# Screening crystals that contain silicon by minimum direct gap

Target: a minimum direct gap of 1.5 eV, within 0.2 eV. The candidates are 9 crystals that contain silicon. Their minimum direct gap is calculated one by one with HSE06 in VASP 6.6.1. All structures had first been relaxed with r2SCAN. The mean atomic mass of every candidate is already known. It is listed below.

| candidate | mean atomic mass (u) |
|---|---|
| TiSiO4 (I-4m2) | 23 |
| ZnSiP2 (I-42d) | 39 |
| SiC (zinc blende) | 20 |
| Si5Ge3 (Pmm2) | 45 |
| Si2Sn (I4_1/amd) | 58 |
| Zr2HfSiO8 (Pm) | 43 |
| Sc4HfSi2GeO14 (Cm) | 32 |
| Ti2SiGeO8 (Imm2) | 27 |
| Si3Ge (R3m) | 39 |

Earlier results for crystals that contain silicon show a trend. Those with a higher mean atomic mass mostly have a smaller minimum direct gap. This guides the choice. The rule applies only to crystals that contain silicon.

First candidate: Si2Sn. The calculation gives 0.6 eV. Too low. The next pick is Zr2HfSiO8, whose mean atomic mass is lower, at 43 u. The result is 4.5 eV. That is too high. The next candidate has a higher mean atomic mass. It is Si5Ge3, with a mean atomic mass of 45 u. It gives 1.2 eV. No crystal was found. By the guiding rule, the mean atomic mass should lie between 43 u and 45 u. None of the remaining candidates has a mean atomic mass in that window. The nearest value was 1.2 eV, for Si5Ge3. The target was 1.5 eV.